# Selection of crystals of space group P6_3/mmc by band gap

The search seeks, among 10 crystals of space group P6_3/mmc, one with a band gap of 0.88 eV to within 0.04 eV, calculating each candidate in turn with SCAN in GPAW 26.7.0.

Known values of mean atomic mass for the candidates are as follows.

```
candidate  mean atomic mass (u)
Li3Bi                     57.45
Na3P                      24.99
Li3P                      12.95
Li3Sb                     35.65
TaGe                     126.79
Li3As                     23.94
Al                        26.98
TaC                       96.48
HfP                      104.73
ScN                       29.48
```

In earlier results for crystals of space group P6_3/mmc, those with a higher mean atomic mass mostly showed a smaller band gap. Candidates are chosen with this in mind.

Starting with Li3As, the result is 1.03 eV.

The value is too high. Li3Sb is calculated next, because its mean atomic mass of 35.65 u is higher. The result is 0.83 eV.

From the last two results, a linear estimate gives a mean atomic mass of about 32.72 u. The closest candidate left is ScN (29.48 u), which gives 0.86 eV.

This crystal meets the criterion, and the search concludes after three runs.